## Search among crystals that contain aluminium for a given volume per atom

Goal: find which of 15 crystals that contain aluminium has a volume per atom of 27.323 Å³, within 0.700 Å³. The volume per atom is calculated for one candidate at a time with SevenNet-0 in SevenNet 0.13.0. The table gives the mean atomic mass of each candidate, known in advance.

| candidate | structure | mean atomic mass (u) |
|---|---|---|
| AlIn3Ni2Cu2 | I4mm | 76.99 |
| AlGa5Sb5N | Cm | 83.20 |
| AlGaSbP | R3m | 62.36 |
| Sc3AlInN5 | Cm | 34.67 |
| LaAl2Ga2 | I4/mmm | 66.46 |
| Al3Mo | Cu3Au type | 44.22 |
| Mn2AlCo | F-43m | 48.95 |
| Sc3Al2N5 | R-3m | 25.89 |
| Ba2TaAlSe6 | P4/mmm | 95.64 |
| Al2Ga2SiO8 | Cm | 26.88 |
| AlIn2N3 | Cm | 49.77 |
| LaTiAl2O6 | P4/mmm | 33.67 |
| Al2InAs3 | Imm2 | 65.59 |
| Ga3AlAs4 | P3m1 | 66.98 |
| Ti3AlO6 | R3 | 26.66 |

Among crystals that contain aluminium, a higher mean atomic mass has mostly gone with a larger volume per atom in earlier results, so that guides which candidate to try. The first candidate is Al2InAs3. Its volume per atom comes out as 25.394 Å³. Since the value is too low, Ga3AlAs4 is tried next for its higher mean atomic mass of 66.98 u. It gives 23.749 Å³. Contrary to the rule of thumb, Ga3AlAs4 moved away from the target, so the mean atomic mass is not all that matters. The search continues. To raise the result, the next crystal has a higher mean atomic mass: AlIn3Ni2Cu2, at 76.99 u. Its calculation gives 15.500 Å³. For AlIn3Ni2Cu2 the value moved away from the target, against the rule of thumb. The mean atomic mass alone does not decide, and the search continues. To raise the result, the next crystal has a higher mean atomic mass: Ba2TaAlSe6, at 95.64 u. Its calculation gives 27.377 Å³. This is the crystal sought, and the search ends.